**Screening films with (10-10) faces that contain cobalt by maximum atomic spin moment**

The aim is to find, among 13 films with (10-10) faces that contain cobalt, one with a maximum atomic spin moment of 1.458 μB, within 0.020 μB. Candidates are calculated one by one with PBE in GPAW.

Earlier calculations give the density of states near the Fermi level of each candidate:

```
candidate     crystal structure                     film  DOS within 0.2 eV of the Fermi level (states/eV per atom)
CoRu3(10-10)                  –   9 Å, Co at the surface                                                        1.3
Co2Rh(10-10)          CdI2 type                    9.0 Å                                                        1.3
CoCu(10-10)           NiAs type                    8.6 Å                                                        1.0
Co4Rh(10-10)                  –  11 Å, Rh at the surface                                                        1.0
ZnCo(10-10)              P6/mmm                   15.5 Å                                                        0.8
FeCo4(10-10)                  –  11 Å, Fe at the surface                                                        1.0
CoAg(10-10)                R-3m                    4.7 Å                                                        1.4
CoRh(10-10)                R-3m                    3.8 Å                                                        1.6
CoRu4(10-10)                  –  12 Å, Co at the surface                                                        1.2
Co(10-10)                   hcp                   10.8 Å                                                        0.9
CoPt(10-10)                R-3m                    3.9 Å                                                        1.4
Co4Ru(10-10)                  –  11 Å, Ru at the surface                                                        1.2
Al2Co(10-10)              P-3m1                    4.8 Å                                                        0.8
```

Within films with (10-10) faces that contain cobalt, earlier results indicate that the maximum atomic spin moment is mostly larger where the density of states near the Fermi level is higher. This guides which candidate comes next.

For Co4Ru(10-10), the first candidate, the maximum atomic spin moment comes out as 1.768 μB. Above the target. Next is CoCu(10-10), whose density of states near the Fermi level is lower at 1.0 states/eV per atom, giving 1.706 μB. A lower density of states near the Fermi level should lower the result, so ZnCo(10-10) (0.8 states/eV per atom) follows and gives 1.452 μB. This crystal is the one sought, and the search ends.